The task was to identify which of 15 crystals that contain zinc has a longitudinal speed of sound of 5.0 km/s within 0.1 km/s. The longitudinal speed of sound was computed successively for individual candidates with SevenNet-l3i5 in SevenNet 0.13.0.

The mean atomic mass of each candidate is already known and is listed below.

| candidate | structure | mean atomic mass (u) |
|---|---|---|
| Zn2CdNiO4 | Cm | 46 |
| MgZnTeSe | Pmm2 | 74 |
| Zn4TeSeS2 | Pm | 67 |
| Mg2ZnHgO4 | P4mm | 47 |
| MnZnSO | P3m1 | 42 |
| Zn2Ge2AsP3 | C2 | 55 |
| ZnGeH6 | R-3 | 18 |
| Ca4ZnO5 | R-3m | 31 |
| MgZn2Se3 | I-4m2 | 65 |
| MgZn3Cd2O6 | R3 | 45 |
| ZnIn2O4 | spinel | 51 |
| TiZn3 | Cu3Au type | 61 |
| LaZnSbO | P4/nmm | 86 |
| ZnF2 | rutile | 34 |
| LaZnPt4 | Cmmm | 164 |

Earlier results establish a tendency within crystals that contain zinc: those with a higher mean atomic mass mostly have a lower longitudinal speed of sound. The candidates were chosen with this in mind.

The search started with ZnF2, whose longitudinal speed of sound comes out as 5.5 km/s.

The value lies above the target. The next candidate, Zn2Ge2AsP3, has a higher mean atomic mass of 55 u and gives 5.0 km/s.

As this value matches the target within the tolerance, the search ends with this crystal, after two runs in total.